# The electron affinity of films that contain arsenic and the search for a match

We want a crystal with an electron affinity of 3.969 eV, to within 0.030 eV, from a list of 11 films that contain arsenic. The calculations, with HSE06 in VASP 6.6.1, go one candidate at a time. Before these calculations, each structure was relaxed with another method, PBEsol. The starting point is the band gap of each candidate, which earlier calculations have already supplied:

```
candidate            crystal structure                     film  band gap (eV)
Mg5Si5Bi2As8(11-20)                  –  10 Å, Bi at the surface          0.729
Al3SbAs2(100)                     Imm2                    8.3 Å          1.693
In3Sb2As(010)                     Imm2                    6.8 Å          0.819
Ga4InAs5(100)                      I-4                   18.2 Å          1.427
AlIn4Sb3As2(010)                    Cm                    8.9 Å          1.553
Al6As5P(010)                        Cm                   18.0 Å          1.608
GaIn2As2P(11-20)                  P3m1                    6.2 Å          0.981
Ga3SbAsP(11-20)                   P3m1                    8.1 Å          1.478
GaAs(11-20)                   wurtzite                    6.0 Å          1.479
Al5SbAs4(11-20)                    R3m                    4.1 Å          2.456
Ga4AsPN2(11-20)                      –    7 Å, P at the surface          1.349
```

Among films that contain arsenic, a larger band gap has mostly gone together with a smaller electron affinity in earlier results, and the search makes use of this.

We start with Ga4AsPN2(11-20). Its electron affinity is 4.130 eV. Too high, so we move to a larger band gap. The choice is Al6As5P(010), whose band gap is 1.608 eV, and its result is 4.243 eV. Contrary to what the band gap suggested, Al6As5P(010) takes the result further from the target. The rule of thumb has its limits, and we carry on. To bring the value down toward the target, we take Al3SbAs2(100), with a larger band gap of 1.693 eV. Its result is 3.965 eV. That result lies within the tolerance, which makes this crystal the one being sought. The search ends after three runs.